# Finding the biaxial strain in the (010) plane that gives TaNbCN (Pmm2) a chosen mean nearest-neighbour distance

For TaNbCN (Pmm2), we look for the biaxial strain in the (010) plane that gives a mean nearest-neighbour distance of 2.231 Å, to within 0.002 Å. Each run is a PET-OMat-S calculation in UPET 0.3.1. Only the settings -1.2, 0, +1.2 and +2.4 % are open to calculation, and no values in between can be tried.

We begin at 0 % and obtain 2.245 Å. So far the value is too high. Physics gives a clear hint here: stretching a crystal usually moves its atoms apart. Following that hint, we move to -1.2 % and obtain 2.230 Å. This meets the tolerance, and no further runs are needed. Interpolation between the runs places exactly 2.231 Å at about -1.12 %.